The search seeks, among 11 films that contain magnesium, one with an electron affinity of 2.986 eV to within 0.070 eV, calculating each candidate in turn with PBE in GPAW. The band gap of each candidate, known from earlier calculations, is listed below.

| candidate | crystal structure | film | band gap (eV) |
|---|---|---|---|
| Mg2PBr(11-20) | R3m | 16.9 Å | 0.862 |
| Mg2CdHgTe4(010) | Cm | 11.7 Å | 1.461 |
| Mg2GeSe3(11-20) | P-3m1 | 7.9 Å | 1.227 |
| MgCdSe2(11-20) | P3m1 | 4.3 Å | 2.586 |
| Mg3ZnO4(110) | P4/mmm | 4.3 Å | 2.271 |
| MgZn5O6(10-10) | P31m | 14.8 Å | 1.383 |
| CaMgH4(100) | P2_1/m | 17.3 Å | 2.521 |
| MgCu2O3(100) | Pmmn | 8.1 Å | 0.155 |
| Mg3Te2Se(10-10) | P6_3mc | 3.9 Å | 2.656 |
| MgZn3Se2S2(11-20) | P3m1 | 8.0 Å | 2.331 |
| MgO(0001) | P6_3/mmc | 10.6 Å | 3.334 |

Candidates are selected according to a trend among films that contain magnesium: earlier results show that a larger band gap mostly goes with a smaller electron affinity.

Calculation begins with MgCu2O3(100), whose electron affinity is 4.455 eV.

Too high, so the search turns to a larger band gap, choosing MgZn3Se2S2(11-20) (2.331 eV), which gives 3.649 eV.

To lower the result, MgO(0001), with a larger band gap of 3.334 eV, is calculated next: 2.199 eV.

A straight line through the last two results puts the target at a band gap of about 2.790 eV. Of those left, Mg3Te2Se(10-10) comes nearest (2.656 eV) and gives 3.035 eV.

This meets the target of 2.986 eV within the tolerance, so the crystal is the one looked for.